Crystals that contain antimony screened for a target maximum zone-centre phonon frequency without LO shift

We search 14 crystals that contain antimony for a maximum zone-centre phonon frequency without LO shift of 1479.50 cm⁻¹, within 6.00 cm⁻¹. Each candidate needs its own calculation. These use GFN1-xTB in tblite 0.8.0.

The table below lists the volume per atom of each candidate from earlier calculations.

```
candidate,volume per atom (Å³)
B7SbN8 (Cmm2),8.733
Al3Ga2SbAs4 (I-4m2),23.368
Ga4SbAs2P (Amm2),24.811
Ga6SbAs2P3 (P3m1),23.996
AlGa7Sb2As6 (R3),22.692
In5SbAs3P (Cm),28.869
In6SbAs2P3 (P31m),28.103
Al7Sb2P5 (R3m),22.295
Al5Ga2Sb2As5 (R3m),23.606
In5SbAsP3 (R3m),28.160
Al5SbAsP3 (R3m),22.067
In4SbAsP2 (Amm2),28.646
Ga4SbAsP2 (I-42m),24.277
Al7SbAs2P4 (Cm),21.818
```

For crystals that contain antimony, earlier results link two properties. A larger volume per atom mostly comes with a lower maximum zone-centre phonon frequency without LO shift. We pick candidates with this in mind.

We begin with Ga4SbAsP2, which gives 304.26 cm⁻¹.

The last result is too low. We therefore try Al7SbAs2P4, whose volume per atom of 21.818 Å³ is smaller. This gives 434.54 cm⁻¹.

The result is below the target. The next candidate should have a smaller volume per atom. We take B7SbN8, whose volume per atom is 8.733 Å³. It gives 1477.58 cm⁻¹.

This crystal meets the tolerance. The search ends after three runs.